Which of 11 crystals that contain rubidium has a formation energy of −1.51 eV/atom, within 0.03 eV/atom? The formation energy was calculated with PBE+U in VASP, one candidate at a time. The volume per atom of each candidate is known from earlier calculations and listed below.

\begin{tabular}{lrr}
\hline
candidate & structure & volume per atom (Å³) \\
\hline
Rb2MnGe2O6 & C222\_1 & 17.8 \\
Rb2MnHgF6 & I4/mmm & 17.8 \\
Rb4Co2O5 & C2/c & 20.3 \\
Rb2KCo2F7 & Fmmm & 16.0 \\
RbVFeF7 & Cmcm & 14.2 \\
Rb2V4O7 & P-31m & 13.8 \\
RbFe2P6O18 & P-1 & 14.9 \\
Rb2VCuO4 & Cmc2\_1 & 18.4 \\
RbKNiF4 & P4/mmm & 16.4 \\
Rb2MnCu3F10 & P-1 & 15.8 \\
RbCoRe2O8 & P-3m1 & 18.8 \\
\hline
\end{tabular}

Within crystals that contain rubidium, the volume per atom and the formation energy have mostly risen together in earlier results: a larger volume per atom, a higher formation energy. That helps decide where to look.

Starting with RbKNiF4, the calculated formation energy is −2.75 eV/atom.

Since the value is too low, the next candidate should have a larger volume per atom. That is Rb4Co2O5, at 20.3 Å³, and it yields −1.52 eV/atom.

The search is finished: this is the crystal that was sought, found after two runs.